Question: which of 16 crystals that contain vanadium has a formation energy of -0.456 eV/atom, within 0.090 eV/atom? The formation energy is calculated with PBE in VASP, one candidate at a time. We start from known values. Earlier calculations give the following mean nearest-neighbour distance for the candidates:

```json
[
  {"candidate": "V2O5", "structure": "Pbam", "mean nearest-neighbour distance (Å)": 1.703},
  {"candidate": "K2VCS", "structure": "P-6m2", "mean nearest-neighbour distance (Å)": 2.581},
  {"candidate": "Ta2Nb2VMoN6", "structure": "P-6", "mean nearest-neighbour distance (Å)": 2.067},
  {"candidate": "Zr2V3Zn", "structure": "R-3m", "mean nearest-neighbour distance (Å)": 2.715},
  {"candidate": "Ba2ZrVS6", "structure": "P-3m1", "mean nearest-neighbour distance (Å)": 2.611},
  {"candidate": "VPdGe", "structure": "P4/nmm", "mean nearest-neighbour distance (Å)": 2.607},
  {"candidate": "Na3VH6O7", "structure": "R3", "mean nearest-neighbour distance (Å)": 1.449},
  {"candidate": "VFeRu2", "structure": "Heusler", "mean nearest-neighbour distance (Å)": 2.590},
  {"candidate": "VCrN2", "structure": "Pmm2", "mean nearest-neighbour distance (Å)": 2.040},
  {"candidate": "Ta2NbVC4", "structure": "P4/mmm", "mean nearest-neighbour distance (Å)": 2.210},
  {"candidate": "Nb2VN3", "structure": "Immm", "mean nearest-neighbour distance (Å)": 2.138},
  {"candidate": "Ba2TiVS6", "structure": "P-3m1", "mean nearest-neighbour distance (Å)": 2.589},
  {"candidate": "ZrTi2V2N5", "structure": "Immm", "mean nearest-neighbour distance (Å)": 2.094},
  {"candidate": "Hf2VN3", "structure": "I4/mmm", "mean nearest-neighbour distance (Å)": 2.164},
  {"candidate": "La2VAlO6", "structure": "P4/mmm", "mean nearest-neighbour distance (Å)": 2.070},
  {"candidate": "TiVSi4", "structure": "P2/c", "mean nearest-neighbour distance (Å)": 2.489}
]
```

In crystals that contain vanadium, the formation energy is mostly higher where the mean nearest-neighbour distance is larger. Earlier results show this, and we use it to choose.

The search begins with VCrN2, whose formation energy is -0.848 eV/atom. Since the result is too low, the next candidate has a larger mean nearest-neighbour distance. This is Ta2NbVC4, with 2.210 Å. Its result: -0.564 eV/atom. The value falls short. The choice moves to a larger mean nearest-neighbour distance: TiVSi4, at 2.489 Å. It gives -0.504 eV/atom. That is close enough to -0.456 eV/atom. This crystal is the answer.